A search among crystals of space group I-4m2 that contain selenium for a given elastic constant C11

The target is an elastic constant C11 of 127.1 GPa, within 3.0 GPa, among 12 crystals of space group I-4m2 that contain selenium. We evaluate the candidates singly with PET-MAD-S 1.6 in UPET.

Previous calculations supply the formation energy for each candidate, listed here.

```
candidate    formation energy (eV/atom)
MgZn4Te3Se2                       -0.81
Cd3SeS2                           -0.80
Mg2Zn3SeS4                        -1.23
Zn3Be2Se4S                        -0.91
Mg3Be2Se4S                        -1.23
ZnHg4Se5                          -0.37
Sc2SnSe4                          -1.40
MgHg4Te3Se2                       -0.46
Hg5SeS4                           -0.23
MgHg4Se5                          -0.49
Zn3Cd2SeS4                        -0.91
Mg3Te2Se                          -1.20
```

The choice follows a trend in earlier results for crystals of space group I-4m2 that contain selenium: a higher formation energy usually comes with a lower elastic constant C11.

For Mg3Be2Se4S, the first candidate, we obtain an elastic constant C11 of 104.2 GPa. Since the value lies below the target, we choose a lower formation energy and calculate Sc2SnSe4 (-1.40 eV/atom), which gives 127.0 GPa. With this result the search finds its crystal and stops after two runs.